We look for the strain along [110] under uniaxial stress that brings the volume per atom of NaCuSe (P4/nmm) to 18.520 Å³, with a tolerance of 0.008 Å³. The calculations use PBEsol as implemented in GPAW 26.7.0. The choice is restricted to the settings -1, 0, +1 and +2 %, since runs are possible at these values only.

A first calculation at 0 % yields 18.464 Å³.

So far the value is too low. Since stretching a crystal usually gives it more volume, the next run moves to the side that this points to, with +1 %, and gives 18.518 Å³.

This meets the tolerance, and the search ends here, having taken two runs in total.